### Searching among crystals of space group R32 for a given formation energy

This section searches 13 crystals of space group R32 for a crystal with a formation energy of -2.07 eV/atom, to within 0.10 eV/atom. Each candidate in turn is calculated in GPAW with PBEsol. Each candidate's mean atomic mass is known beforehand and appears in the table below.

| candidate | mean atomic mass (u) |
|---|---|
| Au5Sn | 183.93 |
| LaTi2BiO6 | 53.96 |
| YAlSe3 | 70.56 |
| Ta3Nb3Si2 | 109.72 |
| Al3S2 | 29.01 |
| ScIn3O6 | 48.54 |
| Zr3Nb2Al | 81.08 |
| Nb3Cr3Si2 | 61.36 |
| MgHfAl2O6 | 35.28 |
| YAlO3 | 32.78 |
| YTiAl2O6 | 28.67 |
| CoOs5 | 168.35 |
| Nb3Al2W3 | 110.53 |

Within crystals of space group R32, earlier results show the formation energy mostly rising as the mean atomic mass does, so that a higher mean atomic mass points to a higher formation energy. This guides the selection.

1. The first candidate is CoOs5, whose formation energy comes out at 0.05 eV/atom.
2. Being too high, the value points to a lower mean atomic mass. Accordingly, Zr3Nb2Al (81.08 u) is calculated next, giving 0.03 eV/atom.
3. Since the value exceeds the target, the search moves to YTiAl2O6, whose mean atomic mass of 28.67 u is lower. Its result is -3.03 eV/atom.
4. A linear estimate from the two latest results places the target near a mean atomic mass of 45.11 u. Among the remaining candidates, ScIn3O6 (48.54 u) is closest, and its result is -2.11 eV/atom.

That matches the target of -2.07 eV/atom within the tolerance, so this is the crystal that was looked for.